Searching films that contain tellurium for a given ionisation energy

Which of 11 films that contain tellurium has an ionisation energy of 4.09 eV, within 0.06 eV? The ionisation energy is calculated with r2SCAN in VASP, one candidate at a time.

Earlier calculations give the following values of mean nearest-neighbour distance for the candidates.

```
candidate          crystal structure    film  mean nearest-neighbour distance (Å)
ZnHgTeS(11-20)                  P3m1   6.5 Å                               2.4068
PbTe(001)                  rock salt  12.9 Å                               3.0644
Cs2Te3(110)                   Cmc2_1   6.9 Å                               3.1789
GaTlTe2(100)                  I4/mcm   4.2 Å                               2.8543
RuTe2(001)                      Pa-3  12.8 Å                               2.6010
InBiTe2(11-20)                  R-3m   9.0 Å                               3.0150
Mg2Cd3Te5(11-20)                 R3m   6.9 Å                               2.7670
CdPbTeSe(11-20)                  R3m   4.3 Å                               2.6995
Cs2TeCl6(111)                  Fm-3m  18.1 Å                               2.8059
Pb4TeSe2S(001)                  C2/m  14.2 Å                               2.8487
MgCd2Te2Se(11-20)               P3m1   8.9 Å                               2.6741
```

For films that contain tellurium, earlier results suggest that a larger mean nearest-neighbour distance usually comes with a lower ionisation energy, so the choice follows that trend. First, RuTe2(001) is calculated, with an ionisation energy of 5.04 eV. Since the value exceeds the target, we turn to a crystal with a larger mean nearest-neighbour distance, GaTlTe2(100) (2.8543 Å). Its result is 5.42 eV. With GaTlTe2(100), the value went in the wrong direction. The mean nearest-neighbour distance evidently does not decide the result on its own, and the search goes on. A candidate with a larger mean nearest-neighbour distance should bring the value down. The next one is PbTe(001), whose mean nearest-neighbour distance is 3.0644 Å, and it gives 4.76 eV. This is too high, so a crystal with a larger mean nearest-neighbour distance is taken next: Cs2Te3(110), with 3.1789 Å. It gives 4.10 eV. With a result this close to 4.09 eV, this crystal is the one looked for, and the search is complete.